# Finding a wanted formation energy among crystals that contain gallium

Using PBE in VASP 6.6.1, the formation energy is calculated for candidates from a set of 10 crystals that contain gallium, one after another, until one reaches -0.2478 eV/atom within 0.0500 eV/atom. For each candidate, the mean nearest-neighbour distance has already been calculated. These values are given in the table that follows.

| candidate | structure | mean nearest-neighbour distance (Å) |
|---|---|---|
| Sc4GaInN6 | C2/m | 2.2267 |
| K8NbGaO8 | C2/m | 2.2435 |
| GaTl6Sb | P-6m2 | 3.3258 |
| ScAlGaN3 | Cmmm | 2.0788 |
| GaSb | zinc blende | 2.6923 |
| Al2Ga2P3N | Cm | 2.1282 |
| AlGa4As5 | Cm | 2.4826 |
| Al2Ga3InAs6 | P3m1 | 2.4952 |
| Ga4Sb3N | Amm2 | 2.3373 |
| Ga3In3TeSe5 | Pm | 2.8476 |

For crystals that contain gallium, earlier results show a general trend: where the mean nearest-neighbour distance is larger, the formation energy is mostly higher. This trend guides the choice.

Starting with ScAlGaN3, the search obtains a formation energy of -0.9251 eV/atom.

This is too low, so the next candidate should have a larger mean nearest-neighbour distance: Al2Ga3InAs6, with 2.4952 Å. It gives -0.3580 eV/atom.

Because the last result is too low, the search moves to a crystal with a larger mean nearest-neighbour distance, namely GaSb (2.6923 Å). The result is -0.1571 eV/atom.

The interval from 2.4952 Å to 2.6923 Å is where, according to the results and the guiding rule, the mean nearest-neighbour distance of the wanted crystal should lie. None of the candidates not yet computed falls inside it, and the search therefore ended without a result. Its closest approach was GaSb, at -0.1571 eV/atom.